The aim is to find a crystal among 12 crystals that contain germanium whose minimum direct gap is 0.321 eV, accurate to 0.060 eV. Candidates are run one at a time with PW91 in PySCF 2.15.1. Structures were not relaxed in these runs but taken from a prior relaxation with PBEsol. For every candidate, the mean atomic mass is known in advance and is listed below.

```
candidate	structure	mean atomic mass (u)
Si3Ge5	P3m1	56
GeSe	R3m	76
GeO2	rutile	35
SiGe	R-3m	50
Ge3C5	P-43m	35
ZnCdGe2O6	R3	42
SiGe	P3m1	50
TiGeO4	Cmmm	31
Si5Ge	P3m1	36
HfGeO4	Cmmm	53
Si5Ge3	P-43m	45
GeSnTeSe	R3m	99
```

The choice is guided by earlier results for crystals that contain germanium, in which candidates with a higher mean atomic mass mostly have a smaller minimum direct gap.

1. The first candidate is Ge3C5, and its minimum direct gap comes out as 1.801 eV.
2. Since the value is too high, a crystal with a higher mean atomic mass comes next. That is GeSe, at 76 u, and it yields 0.308 eV.

This crystal is the one sought, which ends the search after two runs.